Which of 8 crystals of three elements had a volume per atom of 20.34 Å³, within 0.70 Å³? To find out, we calculated the volume per atom of one candidate at a time, using PBEsol in VASP. Before starting, we collected the known mean atomic mass of each candidate in a table.

| candidate | mean atomic mass (u) |
|---|---|
| Sr2TeS (R-3m) | 83.7 |
| Ca2AgPb (Amm2) | 98.8 |
| HfW3Si4 (Pmm2) | 105.3 |
| La3InC (Pm-3m) | 108.7 |
| Be3B2O6 (P4_2/mnm) | 13.2 |
| Pd5PtSn8 (P2/m) | 119.8 |
| Ge3SnO8 (C222) | 38.7 |
| Al2CuPt (P4mm) | 78.1 |

From earlier results we knew that, for crystals of three elements, the volume per atom mostly rose with the mean atomic mass. So when we needed a larger volume per atom, we looked at candidates with a higher mean atomic mass.

We began with HfW3Si4 and obtained a volume per atom of 15.18 Å³. Too low. We moved to a crystal with a higher mean atomic mass and chose Pd5PtSn8, at 119.8 u. Its result was 20.81 Å³. The search was finished. Pd5PtSn8 had a value of 20.81 Å³, which met the target of 20.34 Å³, after two runs.